The aim was to identify the share of Al replaced by Ga at which Al2AsP (R3m) has a lattice parameter c of 6.798 Å, within 0.001 Å. To this end, PBEsol calculations were carried out with the unnamed code. The search is limited to the values 0, 16.7, 66.7, 83.3 and 100 %, at which calculations can be performed.

A value of 6.802 Å resulted from the initial run at 83.3 %. As the result exceeded the target and one run does not indicate the direction, a second calculation was performed at 100 %, yielding 6.796 Å. The target of 6.798 Å falls between the results obtained with 83.3 % and 100 %, which are neighbouring settings, yet neither result lies within the tolerance. The nearer value, 6.796 Å, corresponds to 100 %. An estimate of approximately 94 % is obtained by linear interpolation.